The aim is to identify the pressure for which the lattice parameter b of HfTi3Si6Ge2 (P2) equals 8.2318 Å to within 0.0100 Å. This is addressed by calculations with CP2K at the PBE level. Only the settings 0, 3, 6 and 12 GPa could be sampled in the runs.

The search is started at 3 GPa, which yields 8.4146 Å.

Because pressure usually shortens the lattice parameters, and the current value is too high, the search was moved to 12 GPa. There, 8.2275 Å was obtained.

The result therefore agrees with the target of 8.2318 Å within the tolerance, so no further runs were made. In total, two runs were required.

By interpolating between the calculated points, a setting of about 11.79 GPa is estimated for a value of exactly 8.2318 Å.